Screening crystals that contain germanium by longitudinal speed of sound

To find which of 16 crystals that contain germanium comes within 0.100 km/s of a longitudinal speed of sound of 7.078 km/s, I ran SevenNet-l3i5 in SevenNet for one candidate at a time.

For each candidate, the volume per atom is known from previous calculations:

| candidate | volume per atom (Å³) |
|---|---|
| HfGeO4 (I-4m2) | 12.65 |
| Zn4SiGeO8 (I-4) | 12.20 |
| SiGe2SnO8 (Immm) | 10.01 |
| Hf2SiGeO8 (Cmmm) | 10.76 |
| ZrGeO3 (cubic perovskite) | 14.22 |
| CoNiPt2Ge4 (Pm) | 15.08 |
| Ni2SiGe (P2_1/m) | 12.86 |
| HfGeO4 (I4_1/amd) | 11.82 |
| TaNb3Ge4Sb2As2 (I4mm) | 18.43 |
| Ni2SiGe (Pmc2_1) | 12.81 |
| LuNbGe2O8 (I-4m2) | 12.02 |
| Pd6Si5Ge (P4mm) | 14.98 |
| MgTiGeO5 (Amm2) | 11.41 |
| Si7Ge5 (P3m1) | 21.68 |
| Zn2SiGeAs4 (Ama2) | 23.08 |
| LaTaGe2O8 (I-4m2) | 12.97 |

Earlier results for crystals that contain germanium point to a rule that holds for most of them: a larger volume per atom goes with a lower longitudinal speed of sound. The candidates were picked on that basis. The search begins with Zn2SiGeAs4, whose longitudinal speed of sound is 4.215 km/s. Too low. I moved to a smaller volume per atom with LaTaGe2O8 (12.97 Å³), which gives 6.158 km/s. The value is too low, so a smaller volume per atom is needed. Hf2SiGeO8, at 10.76 Å³, gives 7.114 km/s. This is the crystal I was looking for, so the search ends here.